The strain along [010] under uniaxial stress required for Ga4AsP3 (Cm) to have a density of 4.037 g/cm³, within a tolerance of 0.006 g/cm³, is found through a series of GFN1-xTB calculations in tblite. Calculations are available only at the settings -3, -1.5, 0, +1.5 and +3 %.

At 0 %, the initial run gives 4.062 g/cm³. It is known that stretching a crystal usually lowers its density. As the result so far is too high, the search moves to +3 %, where the value is 4.007 g/cm³. The last two runs, joined by a straight line, point to roughly +1.4 %. At +1.5 %, the closest setting that can be used, the result is 4.034 g/cm³. The result therefore matches the target of 4.037 g/cm³ within the tolerance, and no further runs are needed.

The following table gives all runs in the order in which they were carried out.

| strain (%) | density (g/cm³) |
|---|---|
| 0 | 4.062 |
| 3 | 4.007 |
| 1.5 | 4.034 |